We searched 13 point defects in crystals that contain tellurium for a defect formation energy of 3.101 eV within 0.090 eV, calculating one candidate at a time with PET-MAD-S 1.6+D3(BJ) in UPET 0.3.1. Below are the maximum shifts of a host atom of the candidates, as found in earlier calculations.

| candidate | crystal structure | defect | max. shift of a host atom (Å) |
|---|---|---|---|
| Sb4Te3Se3 | C2/m | Sb vacancy (site 2 of 2), cell of 29 atoms | 0.5 |
| WTeSe | P6_3mc | W vacancy, cell of 23 atoms | 0.2 |
| Al4TeSe2S | P3m1 | S vacancy, cell of 31 atoms | 0.2 |
| Sb4Te3S3 | – | Sb-on-S antisite (6-fold site), sheet, cell of 20 atoms | 0.1 |
| ZnCdTe2 | Cm | Te vacancy (site 4 of 4), cell of 31 atoms | 0.9 |
| BiSbTe3 | R3m | Sb-on-Te antisite (next to 3 Bi), cell of 35 atoms | 0.1 |
| Bi2Sb2Te5S | Cm | Sb vacancy (site 1 of 2), cell of 29 atoms | 0.2 |
| ZnCd2HgTe4 | P3m1 | Hg-on-Cd antisite (site 2 of 2), cell of 32 atoms | 0.0 |
| Mo4Te3S5 | Cm | Te-on-S antisite (site 5 of 5), cell of 24 atoms | 0.2 |
| Zn2TeSe | P3m1 | Se-on-Zn antisite (next to 1 Se and 3 Te), cell of 36 atoms | 0.4 |
| GaCuTe2 | I-42d | Ga interstitial, cell of 33 atoms | 0.2 |
| BiSb3Te3Se3 | R3m | Se vacancy (site 2 of 3), cell of 29 atoms | 0.1 |
| Bi2Sb4Te9 | Cm | Te vacancy (site 6 of 9), cell of 29 atoms | 0.7 |

For point defects in crystals that contain tellurium, earlier results mostly pair a larger maximum shift of a host atom with a higher defect formation energy, and this guides the search. First up is the W vacancy in WTeSe: 2.481 eV. Too low. Next is the Se-on-Zn antisite in Zn2TeSe, with the larger maximum shift of a host atom of 0.4 Å, giving 3.151 eV. That is within tolerance. This crystal is the one looked for, and the search ends.